## MoS2 (R3m): minimum direct gap against number of layers

The minimum direct gap of MoS2 (R3m) should come to 2.442 eV, within 0.020 eV. Runs with HSE06@PBE in GPAW 26.7.0 search for the number of layers that gives it. Relaxation of the structures was done earlier with PBE+D3(BJ), not with the method used here. We can run at 1, 2, 3 and 5 layers only.

A first run at 3 layers yields 2.280 eV. That is too low, and one run does not show which way to go, so a second run follows at 5 layers: 2.123 eV.

The last step moved away from the target, so the search turns to 2 layers, on the other side. It gives 2.358 eV. Moving further in the same direction, to 1 layer, gives 2.445 eV. That is close enough to the target of 2.442 eV, and the search stops after four runs.

The runs described above are listed below in the order they were made.

```
layers  minimum direct gap (eV)
3                         2.280
5                         2.123
2                         2.358
1                         2.445
```